We look for the biaxial strain in the (001) plane that brings the volume per atom of AgIO4 (I-42m) to 16.05 Å³, allowing a deviation of 0.01 Å³. Each run uses PBE+D3(BJ) in Quantum ESPRESSO. We are restricted to runs at -1, -0.5, 0, +0.5 and +1 %.

A first run is made at 0 %, and it gives 16.17 Å³.
The value so far is too high. Since stretching a crystal usually gives it more volume, the next setting to try is -0.5 %, which gives 16.12 Å³.
From a straight line through the two latest points, the target should be near -1.20 %. At -1 %, the nearest possible setting, we get 16.05 Å³.
This is within the tolerance of the target, so the search ends here.